For NbRh3 (Cu3Au type), the biaxial strain in the (110) plane is sought at which the volume per atom equals 15.482 Å³ within 0.060 Å³. The search uses PET-OMat-S as implemented in UPET. Runs may be carried out at -3, -1.5, 0, +1.5 and +3 %, and at no other settings.

The first run, at 0 %, gives 14.813 Å³.

It is known that stretching a crystal usually gives it more volume. With the present value too low, the search therefore moves to +1.5 %, which returns 15.129 Å³.

On a linear estimate from the two most recent runs, the target lies near +3.2 %. A run at +3 %, the nearest available setting, gives 15.462 Å³.

The target is reached to within tolerance, and the search ends.

The table below gives each of the runs described above, in the order in which they were completed.

| strain (%) | volume per atom (Å³) |
|---|---|
| 0 | 14.813 |
| 1.5 | 15.129 |
| 3 | 15.462 |